# Selecting from crystals that contain carbon by band gap

There are 11 crystals that contain carbon to choose from. We want a band gap of 2.3 eV, with a tolerance of 0.2 eV. VASP 6.6.1 computes one candidate at a time with r2SCAN+D3(BJ). The geometry of each crystal was first relaxed with PBEsol.

The table below lists the known mean atomic mass of each candidate.

| candidate | structure | mean atomic mass (u) |
|---|---|---|
| Ge2CO6 | C222 | 28.14 |
| Sn5PbC6 | P3m1 | 72.73 |
| LaC2 | I4/mmm | 54.31 |
| GeSn4C | Imm2 | 93.25 |
| Al4C3 | R-3m | 20.57 |
| SiSnC2O8 | Imm2 | 24.90 |
| Si7C5 | P3m1 | 21.39 |
| Mg2Ag2CO | R3m | 48.73 |
| CO2 | P2_13 | 14.67 |
| Si2CO6 | C222 | 18.24 |
| Sn2CO6 | C222 | 38.38 |

Among crystals that contain carbon, a higher mean atomic mass mostly goes with a smaller band gap. Earlier results show this. We use it to pick the next candidate. Sn5PbC6 is calculated first. Its band gap is 0.6 eV. Too low. The next candidate needs a lower mean atomic mass. We take LaC2, at 54.31 u. The result is 0.0 eV. The value for LaC2 moved further from the target. The tendency with mean atomic mass does not hold here. The search proceeds. To bring the value up toward the target, we try a lower mean atomic mass. Ge2CO6, at 28.14 u, gives 4.2 eV. A straight line through the last two results puts the target at a mean atomic mass of about 39.98 u. Among those left, Sn2CO6 comes nearest, at 38.38 u. It gives 2.3 eV. This crystal meets the target of 2.3 eV. The search stops here.